Finding the pressure at which VCo2Ge (Heusler) reaches a target volume per atom

At which pressure does the volume per atom of VCo2Ge (Heusler) reach 11.157 Å³, within 0.030 Å³? Calculations with PBEsol in VASP 6.6.1 should answer this. Calculations can be done at 0, 4, 8 and 12 GPa and at no other setting.

The first run, at 0 GPa, gives 11.518 Å³. The value so far is too high. Since pressure lowers the volume per atom, the next setting to try is 8 GPa. It gives 11.140 Å³. That matches 11.157 Å³ within the tolerance, so no more runs are needed.